The task is to find the pressure that brings the lattice parameter c of TaVO5 (P2/m) to 7.2917 Å, within 0.0080 Å. Each run is an LDA calculation in SIESTA 5.4.2. Runs are available only at 0, 5, 10 and 15 GPa.

First run: at 0 GPa, the result is 7.4001 Å. So far the value is too high. We know that pressure usually shortens the lattice parameters. The search therefore moves to 10 GPa. The result is 7.2870 Å. The result is close enough to 7.2917 Å. The search is complete after two runs. Interpolation gives about 9.58 GPa as the setting for exactly 7.2917 Å.